# A crystal with a given volume per atom among crystals that contain iridium

Search over 9 crystals that contain iridium for a volume per atom of 9.862 Å³ within 0.300 Å³. Method: MACE-MPA-0 in MACE 0.3.16, one candidate per run. Each candidate's mean atomic mass is known beforehand and given below.

\begin{tabular}{lrr}
\hline
candidate & structure & mean atomic mass (u) \\
\hline
In2Ir & Fddd & 140.6 \\
Sr2TiIrO6 & P4/mbm & 51.1 \\
Li2FeIrO4 & R-3m & 40.7 \\
CoIrSiGe & P2\_1 & 88.0 \\
AlRhIr & P3m1 & 107.4 \\
RhIr & R-3m & 147.6 \\
ZnGaCuIr & I-4m2 & 97.7 \\
TiIrO4 & Pmmm & 50.7 \\
CeIrSi3 & I4mm & 83.3 \\
\hline
\end{tabular}

The choice is guided by earlier results for crystals that contain iridium: a higher mean atomic mass mostly means a larger volume per atom.

The first candidate is Sr2TiIrO6, with a volume per atom of 12.450 Å³.

Above the target, so a lower mean atomic mass is needed: Li2FeIrO4, at 40.7 u, gives 9.989 Å³.

This is the crystal sought. The search took two runs.